The aim was to identify which of 13 crystals that contain germanium had a minimum direct gap of 2.83 eV within 0.10 eV. Candidates were calculated one after the other with PBE in FLEUR MaX-R8.1. Prior to these calculations, the structures were relaxed with PBEsol. The mean atomic mass, already known for every candidate, is listed in the following table.

| candidate | structure | mean atomic mass (u) |
|---|---|---|
| MgGeO3 | Pnma | 29.0 |
| TiNiGe | half-Heusler | 59.7 |
| Si5GeN8 | R-3m | 23.2 |
| Si7Ge | Amm2 | 33.7 |
| Sr2ZrGeO6 | Fm-3m | 43.5 |
| Ge4TeSeS2 | Cm | 70.2 |
| Sr2TiGeO6 | Fm-3m | 39.2 |
| ZrGeO4 | I-4m2 | 38.0 |
| Ge4Sn3Te3Se4 | R3m | 96.1 |
| TiGeO3 | cubic perovskite | 33.7 |
| HfGeO4 | Cmmm | 52.5 |
| HfSi4GeN8 | F-43m | 34.0 |
| Ru4SiGe3 | R3 | 81.3 |

Previous results on crystals that contain germanium showed the mean atomic mass and the minimum direct gap mostly moving in opposite directions, those with a higher mean atomic mass having a smaller minimum direct gap. This guided the search.

For Ge4TeSeS2, calculated first, the minimum direct gap came out as 0.28 eV.

The value lay below the target, and the search moved to a lower mean atomic mass. The candidate MgGeO3, with a mean atomic mass of 29.0 u, gave 3.15 eV.

The result exceeded the target, so a candidate with a higher mean atomic mass was calculated next. For HfSi4GeN8, with 34.0 u, the result was 3.23 eV.

Against the expected tendency, HfSi4GeN8 gave a value further from the target. The mean atomic mass was therefore not the only factor, and the search went on. To lower the result, we selected Sr2TiGeO6, whose mean atomic mass of 39.2 u was higher, and obtained 2.84 eV.

This crystal was therefore identified as the one sought, and the search ended after four runs.